**Searching elemental crystals for the desired elastic constant C11**

This section follows a search through 14 elemental crystals for an elastic constant C11 of 165.32 GPa, with a tolerance of 5.00 GPa, where each candidate was calculated in turn with PBE in CP2K 2026.2. For each candidate, the volume per atom is already known from previous calculations and is shown below.

```
candidate,structure,volume per atom (Å³)
Ge,fcc,20.2
Sn,P6_3/mmc,37.2
Au,fcc,17.9
Zr,fcc,23.2
Mg,bcc,23.5
Lu,fcc,29.1
Si,diamond,20.4
Ge,P4_32_12,21.9
Li,bcc,20.3
Sn,I4/mmm,28.7
Bi,R-3m,37.2
Sn,diamond,37.2
Ir,hcp,14.5
Au,bcc,18.0
```

Among elemental crystals, a larger volume per atom has mostly gone along with a lower elastic constant C11 in earlier results, which served as a guide in this search.

The search begins with Bi, which gives an elastic constant C11 of 69.33 GPa.

Since the result lies below the target, the next candidate has a smaller volume per atom. It is Lu, at 29.1 Å³, and it gives 68.10 GPa.

The value for Lu runs counter to the rule of thumb and moves away from the target, so the volume per atom alone does not settle the matter, and the search continues. To raise the value, the search moves to a smaller volume per atom and takes Zr (23.2 Å³), which gives 114.24 GPa.

A linear estimate based on the last two results suggests a volume per atom of about 16.7 Å³. The nearest remaining candidate is Au (fcc), at 17.9 Å³, with a result of 162.96 GPa.

This is the crystal that was sought, and the search ends here.